Find which of 13 crystals of space group P4/mmm has an elastic constant C11 within 10 GPa of 366 GPa. Each candidate is calculated in turn, using r2SCAN in the unnamed plane-wave code.

Earlier calculations give the volume per atom of each candidate, listed below.

\begin{tabular}{lr}
\hline
candidate & volume per atom (Å³) \\
\hline
TaRhRu2 & 14.5 \\
Mg2AsH & 16.1 \\
Ba2ZrNbO6 & 14.3 \\
Ba3ZrHf2O9 & 14.7 \\
Ba3Hf2SnO9 & 14.4 \\
Zr2TiNbN4 & 11.2 \\
WMoO6 & 13.6 \\
HfNbGe2 & 18.9 \\
RbKBr2 & 33.3 \\
CaHf2PbO6 & 13.9 \\
AgPt & 16.2 \\
Y2Sc5GaN8 & 12.1 \\
ZrHfAsC & 16.5 \\
\hline
\end{tabular}

Earlier results suggest that, for crystals of space group P4/mmm, a larger volume per atom usually comes with a lower elastic constant C11, so we choose accordingly.

The calculation for Ba3Hf2SnO9, taken first, gives 322 GPa. Too low, so Y2Sc5GaN8 is tried next, with its smaller volume per atom of 12.1 Å³. Result: 357 GPa. This crystal therefore meets the requirement, which ends the search.